For Si (diamond), I searched for the thickness of a hydrogen-capped film with (001) faces that gives a band gap of 0.920 eV within 0.050 eV, using PBEsol in GPAW 26.7.0. There are no runs outside 5.4, 8.2, 10.9 and 13.6 Å, so intermediate settings cannot be checked.

The initial calculation at 8.2 Å gives 1.383 eV. Above the target, and one run cannot tell which way to move. At 10.9 Å: 1.083 eV. The change was in the right direction but too small. A run at 13.6 Å gives 0.910 eV. That is within the tolerance of the target, so the search stops here after three runs.